Finding a crystal with the right formation energy among crystals that contain lanthanum

Among 11 crystals that contain lanthanum, we are looking for one with a formation energy of -2.3590 eV/atom, within 0.1000 eV/atom. We compute the formation energy for one crystal after another, using PBE in SIESTA. Here is the volume per atom for each candidate, known from earlier calculations:

| candidate | volume per atom (Å³) |
|---|---|
| Ba2LaIrO6 (R-3) | 16.15 |
| LaYTa2O8 (C2) | 13.35 |
| La3Si2F (P-4m2) | 27.67 |
| BaLaBi (I4/mmm) | 40.47 |
| LaYGa2O6 (P4/mmm) | 11.77 |
| LiLaCdP2 (Pmmm) | 20.29 |
| BaLaAg10 (Pmmm) | 22.90 |
| LaMg2 (Immm) | 28.06 |
| LaMg2SbO6 (R-3) | 13.56 |
| La2PN (P4/mmm) | 23.66 |
| La2AlNiO6 (R-3) | 11.45 |

We can use a trend from earlier results: among crystals that contain lanthanum, the volume per atom and the formation energy mostly rise together. So when the formation energy should be higher, we pick a candidate whose volume per atom is larger.

1. We start with BaLaBi, and its formation energy comes out as -0.8270 eV/atom.
2. The result exceeds the target. The next choice, LaMg2, has a smaller volume per atom of 28.06 Å³ and gives -0.0681 eV/atom.
3. That went the wrong way: LaMg2 took us away from the target. The volume per atom is only a rough guide. As the result exceeds the target, the search turns to a crystal with a smaller volume per atom, namely La2AlNiO6 (11.45 Å³), and obtains -2.7456 eV/atom.
4. From the last two results, a straight line says we need a volume per atom of roughly 13.85 Å³. Among the remaining crystals, LaMg2SbO6 is nearest with 13.56 Å³. Its result is -2.3220 eV/atom.

That settles it: this is the crystal we were looking for, found after four runs.